The task: find the share of Na replaced by Mg at which Na (hcp) has an entropy at 298 K of 32.0 J/(K·mol of atoms), give or take 0.8 J/(K·mol of atoms). Calculations with PBEsol, run in VASP, will answer it. Before you choose, check which settings are available. The calculations exist only for 0, 16.7, 83.3 and 100 %.

To begin, a run at 83.3 % yields 33.7 J/(K·mol of atoms). That is too high. With only one run, we do not yet know which way to go, so a second run is made at 100 %. It gives 31.6 J/(K·mol of atoms). That is within the tolerance of the target, so the search is finished.